# Finding the share of Pb replaced by Ge that gives Mg2Pb (antifluorite) a chosen volume per atom

Using PET-OMAD-S in UPET 0.3.1, we vary the share of Pb replaced by Ge for Mg2Pb (antifluorite) until its volume per atom comes to 24.1 Å³, within 0.3 Å³. The set of possible settings is limited to 0, 25, 50, 75 and 100 %.

We start at 100 % and obtain 21.4 Å³. An extreme setting was used first, and the result was too low. The remaining candidates all lie on one side of it. Next is 50 %, with a result of 23.9 Å³. At 50 %, the result of 23.9 Å³ meets the target of 24.1 Å³, after two runs.